Locating a crystal with a specified elastic constant C33 among crystals of space group I4mm

Which of the 14 crystals of space group I4mm has an elastic constant C33 of 242.0 GPa, to within 20.0 GPa? The elastic constant C33 is calculated for one candidate at a time with PBEsol in the unnamed code.

For reference, the table below lists the mean nearest-neighbour distance of every candidate, taken from earlier calculations.

| candidate | mean nearest-neighbour distance (Å) |
|---|---|
| AlNiPt | 2.474 |
| HfTi2CN2 | 2.102 |
| ScIrSi3 | 2.434 |
| CaZn3Ga | 2.621 |
| AlCoCu | 2.429 |
| ZrTi2N2O | 2.102 |
| SrMg2InSn | 2.996 |
| BaSr3Sb2O | 2.884 |
| VWGe | 2.638 |
| HfTi2C2N | 2.112 |
| Ti3NbGe2 | 2.618 |
| BaTa2Al2Pb3O12 | 2.092 |
| BaSrCa2Sb2O | 2.776 |
| TaNbVC3 | 2.125 |

The choice of candidate is guided by earlier results for crystals of space group I4mm: in these, the mean nearest-neighbour distance and elastic constant C33 mostly move in opposite directions, so a larger mean nearest-neighbour distance points to a lower elastic constant C33.

1. For the first candidate, ZrTi2N2O, the result is 522.8 GPa.
2. Too high. The next choice is AlNiPt, whose mean nearest-neighbour distance of 2.474 Å is larger, and it yields 241.7 GPa.

This crystal meets the target of 242.0 GPa, which concludes the search after two runs.